### Targeting a given linear thermal expansion coefficient at 300 K within crystals with the Heusler structure

The search covers 8 crystals with the Heusler structure, with the aim of finding a linear thermal expansion coefficient at 300 K of 17.0 ×10⁻⁶/K (tolerance 0.7 ×10⁻⁶/K). Candidates were calculated one after another with LDA in VASP. Earlier calculations give the following values of the bulk modulus for the candidates.

```
candidate  bulk modulus (GPa)
LiAlAg2                  96.3
Li2MgPb                  35.4
LiAlCu2                 106.6
Li2MgIn                  36.7
Li2MgTl                  34.6
LiAlAu2                 124.2
LiPd2Sn                 138.5
LiGa2Rh                 134.1
```

For crystals with the Heusler structure, earlier results indicate that the linear thermal expansion coefficient at 300 K tends to be smaller when the bulk modulus is higher. This was used to select the next candidate.

For Li2MgTl, the first candidate, the calculated linear thermal expansion coefficient at 300 K is 33.8 ×10⁻⁶/K. The value lies above the target. LiAlAu2, whose bulk modulus is higher at 124.2 GPa, was calculated next and gives 16.9 ×10⁻⁶/K. With this result within the tolerance, the search is complete. It required two runs.